Band gap across crystals of space group R32: looking for a match to the target

We looked for a crystal among 11 crystals of space group R32 whose band gap is 0.8 eV, within 0.1 eV, calculating one candidate at a time using PBE in GPAW 26.7.0.

Below, each candidate is listed with its mean nearest-neighbour distance as found in earlier calculations.

| candidate | mean nearest-neighbour distance (Å) |
|---|---|
| LaAl2BiO6 | 2.031 |
| ZrIn2PbO6 | 2.097 |
| MgHfAl2O6 | 1.927 |
| SrSnBi2O6 | 2.142 |
| SrY2SnO6 | 2.108 |
| IrRu5 | 2.663 |
| LiTa2AgO6 | 2.051 |
| Zn5Ge | 2.622 |
| AlGaSe3 | 2.562 |
| Zn5Sn | 2.674 |
| PbTiO3 | 2.065 |

Earlier results for crystals of space group R32 show that those with a larger mean nearest-neighbour distance mostly have a smaller band gap. This guides the choice of the next candidate.

1. Starting with Zn5Ge, the calculated band gap is 0.0 eV.
2. The value falls short, which points to a crystal with a smaller mean nearest-neighbour distance. Next is AlGaSe3 (2.562 Å), giving 0.0 eV.
3. Below the target, so the search turns to a smaller mean nearest-neighbour distance. For SrSnBi2O6, with a mean nearest-neighbour distance of 2.142 Å, the result is 0.7 eV.

This crystal meets the target of 0.8 eV and is the one we wanted. The search took three runs.